The aim is to find the biaxial strain in its plane at which the minimum direct gap of NbIBrO (single layer) reaches 1.393 eV, within 0.008 eV, using LAK calculations in VASP 6.6.1. All structures come from an earlier relaxation with PBEsol. The available settings are -0.75, 0, +0.75 and +1.5 %, and runs at settings in between are not possible.

The first run, at +0.75 %, gives 1.415 eV. The result lies above the target. To find out which way to move, a second run is made at −0.75 %, giving 1.307 eV. Since −0.75 % and +0.75 % bracket the target, 0 % is tried next and gives 1.396 eV. This lies within the tolerance, so the search ends here.